# Exercise: the biaxial strain in the (0001) plane that gives In3AsP2 (P3m1) a chosen volume per atom

At what biaxial strain in the (0001) plane is the volume per atom of In3AsP2 (P3m1) equal to 26.35 Å³, within 0.03 Å³? We answer with r2SCAN runs in GPAW 26.7.0. The search is restricted to -1.5, -1, -0.5 and 0 %, since no other settings can be run.

At 0 %, the first run gives 26.52 Å³. The value is too high. We know that stretching a crystal usually gives it more volume, so −0.5 % is the setting to try, and it yields 26.34 Å³. The result meets the target 26.35 Å³ within the tolerance, so no further run is needed. To hit 26.35 Å³ exactly, interpolation between the runs suggests about −0.472 %.